At which pressure does the mean nearest-neighbour distance of GeSnPbC (P3m1) reach 2.438 Å, within 0.002 Å? Calculations with rev-vdW-DF2 in VASP answer this. The choice is limited to 0, 1, 2 and 4 GPa, since these are the only settings at which runs can be made.

Starting at 0 GPa, the calculation gives 2.458 Å. Here the value is too high, and pressure usually brings the atoms closer together. This points to 1 GPa as the next setting, which yields 2.448 Å. Following a straight line through the last two runs, the target lies near 2.0 GPa. The next run uses 2 GPa, the nearest setting, and gives 2.439 Å. This is within the tolerance of the target, so the search ends after three runs.